# Screening crystals of space group R3m for a given effective electron mass

Which of 12 crystals of space group R3m has an effective electron mass of 0.252 mₑ, within 0.030 mₑ? The effective electron mass is calculated for one candidate at a time with PBE+D3(BJ) in the unnamed plane-wave code. For each candidate, the band gap is already known from previous calculations:

| candidate | band gap (eV) |
|---|---|
| ZnPbTeSe | 0.79 |
| InSb3S6 | 0.43 |
| MoSeS | 0.67 |
| GaInSeS | 0.73 |
| Ta2WMoO11 | 2.76 |
| BiSbSeS2 | 0.30 |
| HgPbTeSe | 0.64 |
| Ga2In2Te3S | 0.44 |
| GaInSe3 | 0.33 |
| GaInSe2 | 0.34 |
| WS2 | 0.90 |
| CdPbTeSe | 0.83 |

Within crystals of space group R3m, earlier results link a larger band gap to a larger effective electron mass in most cases. This points the search to the next candidate.

1. Starting with WS2, we obtain an effective electron mass of 0.527 mₑ.
2. The last value is too high. A smaller band gap points to BiSbSeS2, at 0.30 eV, which gives 0.237 mₑ.

Its value matches the target of 0.252 mₑ within the tolerance, so this is the crystal the search looked for.